The question is which of 12 crystals of four elements has an effective hole mass of 0.538 mₑ, within 0.090 mₑ. The effective hole mass is calculated with vdW-DF-cx in SIESTA 5.4.2, one candidate at a time. The structures used here were relaxed beforehand with PBEsol.

Below is the band gap of each candidate, taken from earlier calculations.

\begin{tabular}{lr}
\hline
candidate & band gap (eV) \\
\hline
AlIn4As3P2 (I-4m2) & 0.502 \\
RbMnCuS2 (I-4m2) & 1.311 \\
Li2NbBiO6 (R-3) & 1.310 \\
Sc2Al2InN5 (R3m) & 1.228 \\
CaAsCN (R3m) & 1.227 \\
Sr2GaSbO6 (P4/mbm) & 0.728 \\
TiGe2SnO6 (P4/mmm) & 1.500 \\
MgZn2CdS4 (R3m) & 1.838 \\
KLaHf2O6 (Amm2) & 3.487 \\
YSc2GaN4 (C2/m) & 0.422 \\
Y2SiGeO7 (Cm) & 4.536 \\
Cs2GePbI6 (Fm-3m) & 0.722 \\
\hline
\end{tabular}

In earlier results for crystals of four elements, the effective hole mass was mostly larger where the band gap was larger. I took this as the guide for the search.

KLaHf2O6 comes first. The calculation gives 1.317 mₑ. Above the target. MgZn2CdS4 has a smaller band gap, 1.838 eV, and gives 0.531 mₑ. That meets the target of 0.538 mₑ, and the search stops after two runs.